**A target elastic constant C44 among crystals with the Heusler structure**

Here we search among 12 crystals with the Heusler structure for one with an elastic constant C44 of 38.70 GPa, within 4.00 GPa. Each candidate is calculated in turn with PBEsol in Quantum ESPRESSO 7.5. The table below gives the mean nearest-neighbour distance for each candidate, as obtained in earlier calculations.

```
candidate  mean nearest-neighbour distance (Å)
LiPd2Pb                                   2.76
TiAlCu2                                   2.58
AlRu2Mo                                   2.62
YInPd2                                    2.90
YPd2Pb                                    2.94
Ga2CuIr                                   2.60
NbGaFe2                                   2.53
Al2CuRh                                   2.57
MgInAg2                                   2.87
Ga2CoRu                                   2.53
AlGaCo2                                   2.45
ScAlPd2                                   2.73
```

To choose the next candidate, we rely on a trend seen in earlier results for crystals with the Heusler structure: a larger mean nearest-neighbour distance mostly comes with a lower elastic constant C44.

The first candidate is AlGaCo2, and its elastic constant C44 comes out as 142.90 GPa. That is too high, so next comes a crystal with a larger mean nearest-neighbour distance: YInPd2, whose mean nearest-neighbour distance is 2.90 Å. It gives 43.62 GPa. The straight line through the last two results meets the target at a mean nearest-neighbour distance of about 2.92 Å, so YPd2Pb, with 2.94 Å, comes next. It gives 37.38 GPa. The value agrees with the target within the tolerance, and the search is complete after three runs.